We want to find the share of C replaced by N at which C (R-3m) attains a lattice parameter c of 9.9113 Å, to within 0.0080 Å. This is done with a series of calculations using LDA in CP2K 2026.2. For this question we are restricted to runs at 0, 2, 3.12 and 6.25 %.

The search opens with a run at 2 %, and the result is 9.8389 Å. Because the value falls short of the target and one point alone does not reveal the trend, we add a run at 6.25 %, which yields 9.7532 Å.

Since the value moved away from the target, we reverse and try 0 %, which gives 9.9139 Å. This meets the target of 9.9113 Å within the tolerance, and so the search is finished. The runs, interpolated, put the setting for exactly 9.9113 Å at approximately 0.07 %.

The table below lists all of the runs described above, in the order in which they were made.

| share replaced (%) | c (Å) |
|---|---|
| 2 | 9.8389 |
| 6.25 | 9.7532 |
| 0 | 9.9139 |